Selecting from crystals of space group I-42d that contain tellurium by formation energy

The candidates are 11 crystals of space group I-42d that contain tellurium. The goal is a formation energy of −0.3529 eV/atom, within 0.0300 eV/atom. Each candidate is calculated separately with PET-MAD-S 1.6 in UPET. The table below gives the known mean nearest-neighbour distance of each candidate. The values are taken from earlier calculations.

| candidate | mean nearest-neighbour distance (Å) |
|---|---|
| TlCuTe2 | 2.66 |
| NaGaTe2 | 2.75 |
| ScCuTe2 | 2.66 |
| Ga2GeTe | 2.51 |
| LiGaTe2 | 2.66 |
| Cu2TeS | 2.31 |
| AgInTe2 | 2.80 |
| CaLa2Te4 | 3.23 |
| AlCuTe2 | 2.60 |
| KGaTe2 | 2.85 |
| GaCuTe2 | 2.59 |

Among crystals of space group I-42d that contain tellurium, a larger mean nearest-neighbour distance mostly goes with a lower formation energy. The search uses this to choose the next candidate.

1. The first calculation is for Cu2TeS. The formation energy is −0.1982 eV/atom.
2. The value exceeds the target. A crystal with a larger mean nearest-neighbour distance is chosen next: Ga2GeTe, at 2.51 Å. It gives −0.2475 eV/atom.
3. A straight line through the last two results puts the target at a mean nearest-neighbour distance of about 2.94 Å. Among the remaining candidates, KGaTe2 comes nearest, at 2.85 Å. It gives −0.8363 eV/atom.
4. Fitting a straight line to the last two results gives a mean nearest-neighbour distance of about 2.57 Å. Of the candidates left, GaCuTe2 is closest, with 2.59 Å. It yields −0.3593 eV/atom.

This crystal meets the tolerance. The search among candidates is complete.